At which shear strain between [110] and [001] does the mean nearest-neighbour distance of Pd (fcc) reach 2.700 Å, within 0.002 Å? LDA calculations in SIESTA answer this. The answer is limited to the computed settings, which are 0, +1.12, +2.25 and +3.38 %.

First run: 0 %, giving 2.710 Å. A value above the target at the end of the range leaves only one direction open. The run with +1.12 % comes next and gives 2.699 Å. The result meets the target of 2.700 Å within the tolerance. The search is complete.